# Sc2Ge2O7 (C2/m): setting the energy of the first bright exciton by biaxial strain in the (100) plane

The question is which biaxial strain in the (100) plane brings the energy of the first bright exciton of Sc2Ge2O7 (C2/m) to 5.54 eV, within 0.01 eV. Calculations with HSE06+BSE in VASP answer it. These calculations start from structures relaxed with HSE06. The available settings are -1.5, -0.75, 0, +0.75 and +1.5 %. No others can be run.

First setting: 0 %. Result: 5.50 eV.
This undershoots the target. A second setting, −1.5 %, tests the direction. The result is 5.57 eV.
The linear estimate from the last two runs is about −0.86 %. The closest setting on offer is −0.75 %. The result is 5.54 eV.
The result lies within the tolerance. No further runs are needed.